Problem: which of 11 crystals that contain silicon has a density of 3.96 g/cm³, within 0.10 g/cm³? The density is calculated with PBEsol in GPAW, one candidate at a time. For all candidates, the mean atomic mass is given below:

| candidate | structure | mean atomic mass (u) |
|---|---|---|
| Si5Ge2Sn | P3m1 | 50.5 |
| Mg3ZnSiGeO8 | P3m1 | 26.2 |
| TiVSi2 | Pmmm | 38.7 |
| NbVSiC | R3m | 46.0 |
| WSiAs | P4/nmm | 95.6 |
| TiTa2VSi4 | P2/m | 71.6 |
| CdSiP2 | R3m | 50.6 |
| SiO2 | P4_12_12 | 20.0 |
| ZrVSiGe | Pmm2 | 60.7 |
| VWSi4 | P4/mmm | 57.9 |
| NiSi | P6_3/mmc | 43.4 |

Since earlier results for crystals that contain silicon mostly pair a higher mean atomic mass with a higher density, this trend directs the search.

For ZrVSiGe, the first candidate, the calculation gives 6.30 g/cm³. Since the value is too high, the search moves to a lower mean atomic mass. The choice is TiVSi2 (38.7 u), which gives 4.80 g/cm³. Drawing a straight line through the last two results gives a mean atomic mass of about 26.4 u for the target. Next, then, is Mg3ZnSiGeO8 (26.2 u), with 4.03 g/cm³. Here the crystal meets the target of 3.96 g/cm³, and no further candidates need checking.